Among 13 crystals that contain lithium, a crystal with a longitudinal speed of sound of 3.1 km/s within 0.1 km/s is sought. The candidates are calculated one after another with SevenNet-0+D3(BJ) in SevenNet 0.13.0. The mean atomic mass is already known for each candidate and is listed in the following table.

| candidate | structure | mean atomic mass (u) |
|---|---|---|
| NaLi7F8 | Fm-3m | 14.0 |
| Li8GeO6 | R-3 | 14.9 |
| Li2SiGeO5 | Cc | 21.6 |
| Li2SnO3 | Cmc2_1 | 30.1 |
| SrLi3ScTe4 | P-43m | 73.8 |
| BaLiH3 | cubic perovskite | 29.5 |
| Li3PSe2S2 | Fmm2 | 34.2 |
| Li8Ge2SO7 | Pm | 19.2 |
| Li6PIO5 | F-43m | 21.5 |
| NaLiTa2O6 | Pmm2 | 48.8 |
| NaLi3Ta2Nb2O12 | Cm | 39.2 |
| Li3PSe3S | Cm | 40.1 |
| LiTa2CuO6 | R-3 | 52.8 |

Earlier results indicate that, within crystals that contain lithium, the longitudinal speed of sound mostly falls as the mean atomic mass rises: those with a higher mean atomic mass have a lower longitudinal speed of sound. The search was directed on this basis.

A value of 3.5 km/s is found for the first candidate, Li3PSe2S2.

The result lies above the target. Accordingly, NaLi3Ta2Nb2O12, whose mean atomic mass of 39.2 u is higher, is calculated next and gives 4.5 km/s.

For NaLi3Ta2Nb2O12, the result departs from the target rather than approaching it, which shows that the mean atomic mass does not fully determine the outcome. The search proceeds. To lower the result, a crystal with a higher mean atomic mass is selected: LiTa2CuO6 (52.8 u). Its calculation yields 5.9 km/s.

Contrary to expectation, the calculation of LiTa2CuO6 moves the result away from the target. The mean atomic mass is thus not all that counts, and the search is continued. To lower the result, a crystal with a higher mean atomic mass is selected: SrLi3ScTe4 (73.8 u). Its calculation yields 3.1 km/s.

This crystal is therefore the one that was sought, and the search was concluded after four runs.